At which share of Zr replaced by Hf does the mean nearest-neighbour distance of ZrC (rock salt) reach 2.320 Å, within 0.001 Å? You answer this with PBEsol calculations in GPAW. Only the settings 0, 25, 50 and 75 % are available for runs.

You start at 0 % and obtain 2.332 Å. The first value is too high, and the setting behind it already lies at the edge of the range. The remaining candidates all lie on one side, and 25 % comes next. It yields 2.326 Å. A straight line through the two latest points meets the target at roughly 50 %. At 50 %, the nearest setting, the result is 2.320 Å. The value is within the tolerance, and the search ends after three runs.

All runs from the steps above appear in the next table, in the order in which they were made.

```
share replaced (%)  mean nearest-neighbour distance (Å)
0                                                 2.332
25                                                2.326
50                                                2.320
```